9 crystals with the rock-salt structure. Looking for a maximum zone-centre phonon frequency without LO shift of 179.2 cm⁻¹ (within 10.0 cm⁻¹). One calculation per candidate, r2SCAN+D3(BJ)-ATM in the unnamed code. The table lists the volume per atom for each candidate. These values come from earlier calculations.

| candidate | volume per atom (Å³) |
|---|---|
| MgSe | 20.17 |
| ZnO | 9.65 |
| NaF | 11.95 |
| NaI | 32.84 |
| NaH | 13.41 |
| CaSe | 25.71 |
| CaTe | 31.89 |
| SrO | 17.02 |
| MgO | 9.20 |

For crystals with the rock-salt structure, a larger volume per atom mostly goes with a lower maximum zone-centre phonon frequency without LO shift. That is from earlier results. We use it to pick the next candidate.

First calculation, SrO: 219.5 cm⁻¹. Over target, so larger volume per atom next. Candidate MgSe, volume per atom 20.17 Å³. Result: 191.7 cm⁻¹. Too high. Next comes CaSe, whose volume per atom is larger at 25.71 Å³. Its result is 186.0 cm⁻¹. This crystal is the one we wanted. Search done after three runs.